Adjusting the pressure to reach a required mean nearest-neighbour distance of MoSi2 (I4/mmm)

At which pressure does the mean nearest-neighbour distance of MoSi2 (I4/mmm) come to 2.564 Å, within 0.002 Å? This was determined from SevenNet-l3i5 calculations in SevenNet 0.13.0. Calculations can be carried out at 0, 3, 6, 9 and 12 GPa only.

The first run, at 0 GPa, gives 2.605 Å. The value so far is too high. Since pressure usually brings the atoms closer together, the next run uses 3 GPa, which gives 2.594 Å. A straight line through the last two runs reaches the target at about 11.2 GPa. The nearest available setting is 12 GPa, which gives 2.563 Å. The target of 2.564 Å is thus met within tolerance, and the search stops here.